Calculations with PBEsol in the unnamed code were used to find at which biaxial strain in the (001) plane the Drude plasma energy of NbC (rock salt) came to 7.39 eV, within 0.01 eV. The available settings were limited to 0, +1, +2 and +3 %, and no runs were made at other values.

The run at 0 % came first and gave 7.56 eV. At the outermost setting, the first run had returned a value above the target. The search continued on the one remaining side with +2 %, which gave 7.39 eV. This lay within the tolerance, and no further settings were tried.